**Tuning the volume per atom of Zn3CdTe4 (Cm) by biaxial strain in the (001) plane**

The aim here is to find the biaxial strain in the (001) plane at which the volume per atom of Zn3CdTe4 (Cm) reaches 29.21 Å³, within 0.03 Å³. The calculations use PBEsol in VASP 6.6.1. Only the settings -2.25, -1.5, -0.75 and 0 % were available for the calculations.

At −1.5 %, the first calculation gives 28.98 Å³. The value so far is too low. Since stretching a crystal usually gives it more volume, the next setting should lie on the side that corrects this, so we try 0 %, which gives 29.42 Å³.

A linear estimate from the last two runs puts the target near −0.72 %, so we run at −0.75 %, the closest setting available, and get 29.20 Å³. Since the result now agrees with the target within the tolerance, no further runs are needed.